I tried to identify which of 16 crystals with the zinc-blende structure has a band gap matching 3.017 eV within 0.100 eV. For this I ran LAK calculations in VASP 6.6.1, one candidate at a time.

For each candidate, the volume per atom is known from earlier calculations, as shown in the following table.

```
candidate  volume per atom (Å³)
ZnSe                      23.76
HfC                       16.15
PdSb                      28.64
AlP                       20.77
VN                        11.11
HgTe                      37.97
SiGe                      22.15
CdS                       26.65
GeSn                      30.60
GaP                       21.00
HgSe                      31.54
BeSe                      17.58
BN                         5.96
ZnS                       20.44
BP                        11.81
HgS                       27.64
```

My choice was guided by a trend in earlier results for crystals with the zinc-blende structure: those with a larger volume per atom mostly have a smaller band gap. I started with CdS, which gave 1.740 eV. The value was too low. I therefore picked ZnS, with a smaller volume per atom of 20.44 Å³, and got 2.982 eV. So this is the crystal I was searching for, and I stopped at this point.